Which of 13 crystals that contain aluminium has a minimum direct gap of 4.66 eV, within 0.20 eV? The minimum direct gap is calculated with MS2 in VASP, one candidate at a time.

For each candidate the volume per atom is already known from earlier calculations:

| candidate | structure | volume per atom (Å³) |
|---|---|---|
| LaSc2AlO6 | R3 | 11.5 |
| YAlO3 | P3m1 | 12.0 |
| AlGaSbAs | P3m1 | 25.6 |
| GaAlP2 | P-4m2 | 20.3 |
| Al3InP3N | Pmm2 | 18.3 |
| GaAlP2 | P3m1 | 20.3 |
| Al5AgTe8 | F-43m | 27.6 |
| Al5AgSe8 | F-43m | 21.6 |
| GaAlAs2 | P-4m2 | 22.7 |
| Sc2AlGaO6 | R3 | 10.4 |
| AlBP2 | P3m1 | 15.8 |
| AlGaSbP | Pmm2 | 24.3 |
| Al2O3 | R-3c | 8.5 |

The choice is guided by earlier results for crystals that contain aluminium, in which a larger volume per atom mostly comes with a smaller minimum direct gap.

1. First, Al5AgTe8 is calculated. The result is 0.60 eV.
2. The result is below the target. We therefore turn to a crystal with a smaller volume per atom, namely YAlO3 (12.0 Å³), and obtain 3.40 eV.
3. Too low. A smaller volume per atom should help, so the next candidate is Al2O3, with a volume per atom of 8.5 Å³. It gives 6.75 eV.
4. From a straight line through the two latest results, we expect the target near a volume per atom of 10.7 Å³. The nearest remaining candidate is Sc2AlGaO6, with 10.4 Å³, which gives 4.91 eV.
5. A linear estimate based on the last two results points to a volume per atom of about 10.7 Å³. We take LaSc2AlO6, whose volume per atom of 11.5 Å³ is closest among those left, and get 4.79 eV.

This crystal meets the target of 4.66 eV within the tolerance, so it is the one we wanted.